### Searching crystals that contain sulfur for a chosen volume per atom

We look for the crystal among 16 crystals that contain sulfur whose volume per atom is 19.823 Å³, within 0.500 Å³, and calculate the volume per atom of one candidate at a time with LDA in SIESTA.

For every candidate, the mean atomic mass is available beforehand and appears in the table below.

| candidate | mean atomic mass (u) |
|---|---|
| Zn2Cd4Te5S (P1) | 104 |
| Mg2TeS (Cm) | 52 |
| Cd3TeS2 (I4/mmm) | 88 |
| SbSBr (Pnma) | 78 |
| VSeS (P6_3mc) | 54 |
| NbWSe2S2 (P3m1) | 83 |
| Cd2Pb2TeSeS2 (Amm2) | 114 |
| CuS (P4_2/mmc) | 48 |
| Mo2TeS3 (Imm2) | 69 |
| Mg2SnPb2S5 (R3m) | 74 |
| CuAu2PS4 (I-4) | 77 |
| VPt3Se7S (P3m1) | 102 |
| Hf2Se3S (P3m1) | 104 |
| Zn4TeSe2S (Cm) | 72 |
| Cu2WS4 (I-42m) | 63 |
| Bi3SbTe3S3 (R3m) | 123 |

The choice follows a trend from earlier results for crystals that contain sulfur: those with a higher mean atomic mass mostly have a larger volume per atom.

First in line is Cd2Pb2TeSeS2, with a calculated volume per atom of 30.021 Å³. That is too high, so the next candidate has a lower mean atomic mass: Cu2WS4, at 63 u. It gives 19.536 Å³. This meets the target of 19.823 Å³, so this crystal is the one sought.